Which of these 10 crystals of the Cu3Au type has a density of 7.45 g/cm³, to within 0.60 g/cm³? To find out, we calculate the density for one candidate at a time, using PET-MAD-S 1.6 in UPET.

Before we start, it helps to look at the known mean atomic mass of each candidate, listed below.

```
candidate  mean atomic mass (u)
Ni3Si                      51.0
InPt3                     175.0
Ag3Au                     130.1
AuPd3                     129.1
CuIr3                     160.1
TiAl3                      32.2
ZrAl3                      43.0
Pd3Pt                     128.6
YTl3                      175.5
ZnPt3                     162.7
```

Let us use what is already known about crystals of the Cu3Au type. For these crystals, earlier results show that a higher mean atomic mass mostly comes with a higher density, and this helps us decide which candidate to try.

The first candidate is AuPd3. Its density comes out as 13.70 g/cm³.

The result is above the target. Moving to a lower mean atomic mass leads to Ni3Si, whose mean atomic mass is 51.0 u. The calculation gives 8.15 g/cm³.

A linear estimate from the last two results suggests a mean atomic mass of about 41.1 u. Among the crystals still left, ZrAl3 is nearest, at 43.0 u. Its result is 4.16 g/cm³.

Here the search stops without a result. If we follow the rule that guided it and look at the values gathered so far, the mean atomic mass we are after should be between 43.0 u and 51.0 u. No untried candidate sits inside those bounds. Of all the crystals we computed in three runs, Ni3Si came closest, with a value of 8.15 g/cm³.